To find the strain along [010] under uniaxial stress that brings the mean nearest-neighbour distance of Si4Ge3C (Amm2) to 2.2014 Å (within 0.0004 Å), I ran a series of PBEsol calculations with Quantum ESPRESSO 7.5. Only the following settings are available for the runs: -1, -0.5, 0, +0.5 and +1 %.

Starting at +0.5 %, the run gives 2.2039 Å. The value so far is too high. Since stretching a crystal usually moves its atoms apart, the next setting to try is -0.5 %, and that gives 2.1995 Å. A straight line through the last two runs reaches the target at about -0.07 %. The nearest available setting is 0 %, which gives 2.2016 Å. The result is within the tolerance around the target, which ends the search after three runs.

To keep things easy to follow, all runs are collected below in the order they were done.

| strain (%) | mean nearest-neighbour distance (Å) |
|---|---|
| 0.5 | 2.2039 |
| -0.5 | 2.1995 |
| 0 | 2.2016 |